**Matching a target band gap in Si3N4 (I-43d) through the biaxial strain in the (110) plane**

Which biaxial strain in the (110) plane brings the band gap of Si3N4 (I-43d) to 6.75 eV, give or take 0.04 eV? The calculations below, done with GLLB-SC in GPAW, settle it. Structures came from an earlier relaxation with PBEsol. Runs were only possible at -4.5, -3, -1.5 and 0 %, so the answer is limited to those points.

First try: 0 %, which gives 7.01 eV. With the first run at the end of the range already too high, the search could only move one way. Running -3 % gave 6.66 eV.

Since -3 % and 0 % bracket the target, I tried -1.5 %, which lies between them, and got 6.86 eV. The search ends without a match. Results for -3 % and -1.5 % bracket 6.75 eV, yet both miss the tolerance. Of the two, -3 % is closer (6.66 eV). A linear estimate puts the target at about -2.3 %.